A target maximum gap near the Fermi level among lithium-doped crystals

The question: which of 12 lithium-doped crystals has a maximum gap near the Fermi level of 2.74 eV, within 0.10 eV? The maximum gap near the Fermi level is calculated with r2SCAN in VASP 6.6.1, for one candidate at a time. Earlier calculations give the distance to the site's neighbours of each candidate. They are listed below.

| candidate | crystal structure | defect | mean distance to neighbours (Å) |
|---|---|---|---|
| Mg2Sn3O8 | P6_3mc | Li-doped, cell of 26 atoms | 2.1892 |
| K2NaAlF6 | Fm-3m | Li-doped, cell of 40 atoms | 2.1568 |
| MgZn3O4 | P3m1 | Li-doped, cell of 32 atoms | 1.9818 |
| NaLaTi2O6 | I-42m | Li-doped, cell of 40 atoms | 2.7278 |
| InP | zinc blende | Li-doped, cell of 32 atoms | 2.4503 |
| Na3BiO4 | P2/c | Li-doped, cell of 32 atoms | 2.3489 |
| ZnCd3S4 | P-43m | Li-doped, cell of 32 atoms | 2.4292 |
| Mg2Cd3Te5 | R3m | Li-doped, cell of 30 atoms | 2.7560 |
| MgCdHgTe3 | P3m1 | Li-doped, cell of 24 atoms | 2.7374 |
| HgCdTe2 | R3m | Li-doped, cell of 28 atoms | 2.7415 |
| Sr2MgSO6 | Fm-3m | Li-doped, cell of 40 atoms | 2.1203 |
| Na2O | antifluorite | Li-doped, cell of 48 atoms | 2.2611 |

Earlier results for lithium-doped crystals show a pattern. Those with a larger distance to the site's neighbours mostly have a smaller maximum gap near the Fermi level. This guides our choice.

Start with Li-doped ZnCd3S4. The calculated maximum gap near the Fermi level is 1.89 eV. The result is below the target. We move to Li-doped Na3BiO4, with a smaller distance to the site's neighbours of 2.3489 Å. Its result is 2.60 eV. The last two results, joined by a straight line, point to a distance to the site's neighbours of roughly 2.3331 Å. Next: Li-doped Na2O (2.2611 Å), result 2.73 eV. That matches 2.74 eV. The search ends after three runs.